## Selecting from films that contain germanium by electron affinity

This entry records a search among 10 films that contain germanium for one with an electron affinity of 3.6 eV, within 0.1 eV. Candidates are calculated one after another with optB86b-vdW, using VASP 6.6.1. Before these calculations, the structures had been relaxed using PBEsol. The band gap of each candidate, known from earlier calculations, is listed below.

```
candidate	crystal structure	film	band gap (eV)
SiGeSn2(11-20)	R3m	4.3 Å, H-capped	1.7
GeSnTe2(010)	Cm	8.6 Å	0.4
GeSe2(110)	I-42d	10.2 Å	1.4
SiGe3(010)	Imm2	6.5 Å, H-capped	0.8
GeTe(11-20)	R3m	22.9 Å	0.4
Ge2SiN4(010)	P2_1/m	7.6 Å	0.9
Si2Ge3Sn(100)	I-4m2	6.1 Å, H-capped	1.0
Mg3Ge2O5(001)	–	10 Å, Ge at the surface	1.8
SiGeSn(11-20)	P3m1	8.3 Å, H-capped	1.0
SnGeSiC(11-20)	R3m	3.7 Å	0.8
```

In earlier results for films that contain germanium, those with a larger band gap have mostly had a smaller electron affinity. This trend, which holds for films that contain germanium, is used to guide the choice.

The first candidate is GeSnTe2(010), with an electron affinity of 4.2 eV. This is too high, so a crystal with a larger band gap is tried next: SiGe3(010), whose band gap is 0.8 eV. It gives 3.9 eV. The result exceeds the target, so a crystal with a larger band gap is needed. Si2Ge3Sn(100), with 1.0 eV, gives 3.6 eV. This crystal is therefore the one that was looked for, and no further candidates need checking.